Using PBEsol in the unnamed plane-wave code, we calculate the elastic constant C12 of 11 crystals of space group P-62m one after another until one reaches 169.24 GPa within 5.00 GPa. Earlier calculations provide the formation energy for every candidate, as the following table shows.

| candidate | formation energy (eV/atom) |
|---|---|
| Fe6Ge2B | -0.2340 |
| ZrPdSi | -1.0391 |
| TaW2N3 | -0.6342 |
| Sc3Al3Ga2Ir | -0.8126 |
| YCdPd | -0.7032 |
| Zr3Al3Cu2Pd | -0.5861 |
| Cu2Si | -0.0475 |
| ThAlRh | -0.8823 |
| Rh5Mo | -0.1757 |
| TaMoSi | -0.5817 |
| ScIrSb | -0.7607 |

For crystals of space group P-62m, earlier results link a higher formation energy to a higher elastic constant C12 in most cases, which directs the search. We start with Sc3Al3Ga2Ir, whose elastic constant C12 comes out at 54.28 GPa. The value falls short of the target, and we choose Rh5Mo, whose formation energy is higher at -0.1757 eV/atom. It gives 199.93 GPa. The last two results place the target at a formation energy of about -0.3099 eV/atom on a straight line. Nearest among the remaining crystals is Fe6Ge2B (-0.2340 eV/atom), which gave 169.24 GPa. Fe6Ge2B meets the target with 169.24 GPa, after three runs.